The search described below seeks the pressure at which Bi2Sb2Se3S3 (R3m) has a mean nearest-neighbour distance of 2.753 Å, within 0.002 Å, with every run done with PBE+D3(BJ) in VASP. Runs are available at 0, 1, 2, 3 and 4 GPa and at no other settings, which means the setting in question can only be one of these.

At 2 GPa, the first value obtained is 2.768 Å.

It is known that pressure usually brings the atoms closer together. With the current value too high, this pointed the search toward 4 GPa, and the run there gave 2.752 Å.

This lies within the tolerance, so the search ends here after two runs.

Between the runs, a value of exactly 2.753 Å would correspond to about 3.87 GPa.